ZnH2O2 (P-3m1): adjusting number of layers to reach a chosen ionisation energy

The question here is which number of layers gives ZnH2O2 (P-3m1) an ionisation energy of 3.853 eV, within 0.005 eV. We calculate the ionisation energy with PBE+D3(BJ), using the unnamed plane-wave code. We can only run the calculations at 1, 2, 3 and 4 layers.

The first run, at 4 layers, gives 3.833 eV. I start at one end of the range, and the result falls short. This leaves settings on one side only. With 2 layers, the value becomes 3.879 eV. Because one result at 2 layers and one at 4 layers enclose the target, we place the next run at 3 layers, between them, which gives 3.852 eV. This lies within the tolerance of the target, so the search ends after three runs.